The aim here is to find the thickness of a film with (11-20) faces at which the mean nearest-neighbour distance of AlBAs2 (R3m) reaches 2.158 Å, to within 0.002 Å. This was done with calculations using PET-OMAD-S in UPET. The calculations were limited to the settings 5.5, 9.1, 12.8 and 16.4 Å. Any answer therefore refers to one of these values rather than to a point in between.

The search began with a run at 16.4 Å, giving 2.162 Å. The first run used the setting at one end of the available range, and the value it gave was too high. This meant that only the settings on one side of it were left to try, so the next run used 9.1 Å, which gave 2.150 Å. The results at 9.1 Å and 16.4 Å are on either side of the target, so 12.8 Å was chosen next. This gives 2.158 Å. The result is within the tolerance of the target, so the search finished after three runs.